Here the target is an electron affinity of 4.20 eV, within 0.10 eV. There are 14 films with (11-20) faces to choose from. We work through them one at a time with MS2 in VASP. The calculations used structures already relaxed with a different method, PBE. Each candidate's band gap is already known from earlier work. Here they are.

```
candidate        crystal structure    film  band gap (eV)
InN(11-20)                wurtzite   7.1 Å           0.57
Cd2TeSe(11-20)                P3m1   9.1 Å           1.72
NaScTeS(11-20)                 R3m   6.0 Å           1.27
AlGa2As3(11-20)               P3m1   8.1 Å           1.30
Cd5Se2S3(11-20)                R3m   6.4 Å           1.90
LaAuO2(11-20)                 R-3m   7.8 Å           2.61
TiSiC2(11-20)                 P3m1   9.7 Å           1.14
Mg3Se2S(11-20)                P3m1   8.3 Å           3.40
AlBiO3(11-20)                  R3c  10.8 Å           2.42
CaCd2As2(11-20)              P-3m1   8.9 Å           0.58
Mg4SiGe(11-20)                R-3m   9.0 Å           0.77
NaAuTe(11-20)             P6_3/mmc   7.1 Å           1.69
YScO3(11-20)                  P3m1   7.1 Å           3.12
Na2BrCl(11-20)                R-3m  10.4 Å           4.41
```

We use a rule from earlier results for films with (11-20) faces. A larger band gap usually comes with a smaller electron affinity. This guides the choice. We begin with LaAuO2(11-20). It gives 1.82 eV. That is too low. So we pick a crystal with a smaller band gap: InN(11-20), whose band gap is 0.57 eV. It gives 4.83 eV. Drawing a straight line through the last two results suggests a band gap of about 1.00 eV. Next is TiSiC2(11-20), which comes nearest with 1.14 eV. It returns 3.14 eV. A straight line through the last two results puts the target at a band gap of about 0.78 eV. Of the candidates left, Mg4SiGe(11-20) comes nearest, at 0.77 eV, and it gave 3.17 eV. This is below the target. Next comes CaCd2As2(11-20), whose band gap is smaller: 0.58 eV. It gives 3.77 eV. Consider where the search has led. The rule we followed, together with the results, puts the band gap of the wanted crystal between 0.57 eV and 0.58 eV. We have no untried candidate in that range, so the search stops. Of all the results, that of CaCd2As2(11-20) came nearest, at 3.77 eV.